The task is to find the thickness of a hydrogen-capped film with (11-20) faces at which SiGe (wurtzite) has a band gap of 2.108 eV, to within 0.050 eV. The calculations use PBEsol in VASP 6.6.1. The crystal structures were relaxed beforehand with PBE, a different method from the one used for the values here. The data set covers the settings 5.9, 7.9, 9.9 and 11.9 Å and no others.

The search starts at 11.9 Å, and the value there is 1.082 eV. Run one used an extreme setting and fell short of the target. With only one direction left to try, 9.9 Å came next and gave 1.269 eV. The last step went the right way but not far enough, so the next run goes further, to 7.9 Å. It gives 1.625 eV. Since the last step helped but fell short, we move further, to 5.9 Å, where the value is 2.089 eV. This is within the tolerance, so the search ends here.